Using PBEsol in GPAW, we search for the biaxial strain in the (0001) plane that brings the density of MoSi2C3 (P3m1) to 4.608 g/cm³, accepting any result within 0.005 g/cm³. We can run the calculation at 0, +0.5, +1 and +1.5 %, but not at settings between these values.

Our first calculation was done at +1.5 %. It gives 4.574 g/cm³. Our current value was too low. Physics helps here: stretching a crystal usually lowers its density. That fixes the side of the next setting, +1 %, and the run there gave 4.608 g/cm³. The value is within the tolerance, and we stopped the search at this point, after two runs in total.